Picking one of the crystals of four elements by its effective hole mass

Question: which of these 14 crystals of four elements reaches an effective hole mass of 1.30 mₑ, within 0.04 mₑ? We answer it with r2SCAN in the unnamed plane-wave code, one candidate per run.

We already know the minimum direct gap of every candidate from earlier calculations:

| candidate | minimum direct gap (eV) |
|---|---|
| YSc4GaN6 (Cmmm) | 0.769 |
| ScPSe2S2 (C2) | 1.272 |
| GaIn4As2P3 (Imm2) | 0.640 |
| TaAu3Te2S2 (Cmm2) | 1.488 |
| Sc3AgAs2Se2 (P-4m2) | 1.662 |
| In6SbAsP4 (Cm) | 0.452 |
| MgZn3Pb2Se6 (P31m) | 1.026 |
| Ti2AlNi2P (R3m) | 0.519 |
| Y3Sc2InN6 (C2/m) | 1.097 |
| ZrSi4GeN8 (Pm) | 3.117 |
| Zn2SiGeSb4 (I-4) | 0.502 |
| Ag2SnSeS2 (Cmc2_1) | 0.459 |
| ZnCd3HgSe5 (Cm) | 0.685 |
| La2BeSb2Te (P-6m2) | 1.219 |

Earlier results for crystals of four elements show a pattern. Those with a larger minimum direct gap mostly have a larger effective hole mass. This guides our choice.

For Ag2SnSeS2, the first candidate, the effective hole mass is 0.24 mₑ. The value is below the target. So the next crystal should have a larger minimum direct gap. Sc3AgAs2Se2 has 1.662 eV, and it gives 1.02 mₑ. The result is too low. Next comes a crystal with a larger minimum direct gap. We take ZrSi4GeN8 (3.117 eV) and get 1.31 mₑ. So this crystal is the one we wanted. We stop.